Finding the pressure that gives Si7Ge3Sn4 (R3m) the wanted volume per atom

For Si7Ge3Sn4 (R3m), we search for the pressure that gives a volume per atom of 24.507 Å³ within 0.070 Å³, calculating each setting with r2SCAN in the unnamed plane-wave code. Keep in mind that calculations are available only at 0, 1.5, 3 and 4.5 GPa, so the answer has to be one of these settings.

The first run, at 1.5 GPa, gives 23.988 Å³. So far the result is too low. Recall that pressure lowers the volume per atom. Following that, we try 0 GPa next and obtain 24.506 Å³. This meets the target of 24.507 Å³ within the tolerance, so no further runs are needed.